# Matching a wanted Young's modulus within crystals of space group Cmc2_1

Question: which of 17 crystals of space group Cmc2_1 has a Young's modulus of 41.8 GPa, within 10.0 GPa? The Young's modulus is calculated one candidate at a time with MACE-MPA-0 in MACE 0.3.16.

Earlier calculations give the volume per atom of each candidate:

```
candidate,volume per atom (Å³)
Al3AsN2,13.749
Ba2PbAs2,35.132
RbKTe3,42.704
NbSi2C3,11.674
Si3SnC2,14.617
ScIn2N3,15.573
ZrMo2N3,11.003
BaCa2Sb2,36.538
Li2SnO3,12.437
VMo2N3,9.650
MoAsP,15.550
Al3As2P,22.601
ZrTa3Si4,15.719
Sc2ZrO5,13.962
AlGa2N3,11.359
Mg3Ge2O7,9.865
SiSn2C3,14.236
```

For crystals of space group Cmc2_1, earlier results link volume per atom and Young's modulus: where the volume per atom is larger, the Young's modulus is mostly lower. This sets the order of the search.

The first candidate is MoAsP. Its Young's modulus comes out as 228.9 GPa. The result is too high. Moving to a larger volume per atom, BaCa2Sb2 at 36.538 Å³ gives 45.0 GPa. The result is close enough to 41.8 GPa, and the search ends with this crystal.